**Search over biaxial strain in the (001) plane for a chosen mean nearest-neighbour distance in Co2Ir (C2/c)**

Question: at which biaxial strain in the (001) plane does the mean nearest-neighbour distance of Co2Ir (C2/c) reach 2.512 Å, within 0.002 Å? Answered by calculations with MACE-MPA-0 in MACE. Available settings for the runs: -2.25, -1.5, -0.75 and 0 %. No other values can be run.

At -0.75 % the first run gives 2.544 Å. With the value too high, -1.5 % is taken next, since stretching a crystal usually moves its atoms apart. Obtained: 2.530 Å. The last two runs, joined by a straight line, put the target near -2.46 %. At -2.25 %, the nearest setting, the result is 2.512 Å. That meets the target 2.512 Å within tolerance. Search stopped after three runs.

The table gives every run in order of execution.

| strain (%) | mean nearest-neighbour distance (Å) |
|---|---|
| -0.75 | 2.544 |
| -1.5 | 2.530 |
| -2.25 | 2.512 |